We want to find the strain along [010] under uniaxial stress at which TiTaAl4 (Imma) has a density of 5.964 g/cm³, give or take 0.008 g/cm³. To find it, we run PBEsol calculations in VASP 6.6.1. The available settings are limited to -1.5, 0, +1.5 and +3 %.

The first run, at 0 %, gives 5.940 g/cm³.

Our current value is too low, and stretching a crystal usually lowers its density. The search therefore moves to −1.5 %, which gives 5.979 g/cm³. No setting reaches the target. The settings −1.5 % and 0 % are neighbours, and the target of 5.964 g/cm³ lies between their results, but neither result is within the tolerance. The closer one is −1.5 %, with 5.979 g/cm³. A straight line between the two results would reach the target at about −0.9 %.